Task: find the biaxial strain in the (001) plane that brings the in-plane stress of AlIn3Cu4O8 (C2/m) to -3.7 GPa. The result may deviate by 0.4 GPa. We compute with SevenNet-l3i5 in SevenNet. The available settings are -1.5, -0.75, +0.75 and +1.5 %. No others can be used.

We start at -0.75 %. The result is -1.8 GPa. The value so far is too high. We know that more stretching needs more tensile stress. The next setting is therefore -1.5 %. It gives -3.6 GPa. The result is close enough to -3.7 GPa. No further run is needed.